Finding a crystal with a chosen surface energy among films with (10-10) faces

Which of 11 films with (10-10) faces has a surface energy of 2.6 J/m², within 0.1 J/m²? The surface energy is calculated for one candidate at a time with MACE-MPA-0 in MACE 0.3.16.

The table below lists the mean nearest-neighbour distance of every candidate, taken from earlier calculations.

```json
[
  {"candidate": "MnNiTe2(10-10)", "crystal structure": "P-3m1", "film": "3.5 Å", "mean nearest-neighbour distance (Å)": 2.690},
  {"candidate": "VP(10-10)", "crystal structure": "NiAs type", "film": "5.3 Å", "mean nearest-neighbour distance (Å)": 2.372},
  {"candidate": "MoN(10-10)", "crystal structure": "P6_3/mmc", "film": "9.8 Å", "mean nearest-neighbour distance (Å)": 2.120},
  {"candidate": "Mg3Te2Se(10-10)", "crystal structure": "P6_3mc", "film": "7.8 Å", "mean nearest-neighbour distance (Å)": 2.649},
  {"candidate": "TaN(10-10)", "crystal structure": "P-62m", "film": "6.0 Å", "mean nearest-neighbour distance (Å)": 1.958},
  {"candidate": "Zr3C2N(10-10)", "crystal structure": "P-31m", "film": "14.6 Å", "mean nearest-neighbour distance (Å)": 2.269},
  {"candidate": "CoPd(10-10)", "crystal structure": "NiAs type", "film": "4.6 Å", "mean nearest-neighbour distance (Å)": 2.471},
  {"candidate": "ZrGe(10-10)", "crystal structure": "NiAs type", "film": "13.2 Å", "mean nearest-neighbour distance (Å)": 2.733},
  {"candidate": "MnZnTe2(10-10)", "crystal structure": "P-3m1", "film": "7.1 Å", "mean nearest-neighbour distance (Å)": 2.767},
  {"candidate": "ZnTe(10-10)", "crystal structure": "P6_422", "film": "6.2 Å", "mean nearest-neighbour distance (Å)": 2.618},
  {"candidate": "LiCd(10-10)", "crystal structure": "R-3m", "film": "4.3 Å", "mean nearest-neighbour distance (Å)": 2.917}
]
```

In earlier results for films with (10-10) faces, mean nearest-neighbour distance and surface energy have mostly moved in opposite directions, a larger mean nearest-neighbour distance going with a lower surface energy. This helps decide which candidate to try.

1. First, CoPd(10-10) is calculated. Its surface energy is 1.5 J/m².
2. To bring the value up, a crystal with a smaller mean nearest-neighbour distance is chosen: MoN(10-10), at 2.120 Å. It gives 1.7 J/m².
3. Too low, so TaN(10-10) is tried next, with a smaller mean nearest-neighbour distance of 1.958 Å. Its result is 2.6 J/m².

That matches the target of 2.6 J/m², and the search stops with this crystal.